Question: at which strain along [0001] under uniaxial stress does the uniaxial stress of ZnO (wurtzite) reach -1.4 GPa, within 0.3 GPa? Calculations with PET-OMAD-S in UPET answer it. Calculations can be done at -2, -1, +1 and +2 % and at no other settings.

First run at -2 %: -2.8 GPa. More stretching needs more tensile stress. With the current value too low, the next setting is +1 %, which yields 1.3 GPa. The linear estimate from the last two runs is about -1.0 %, so the next run is at -1 %, the nearest setting: -1.5 GPa. This is within tolerance of the target, so the search ends.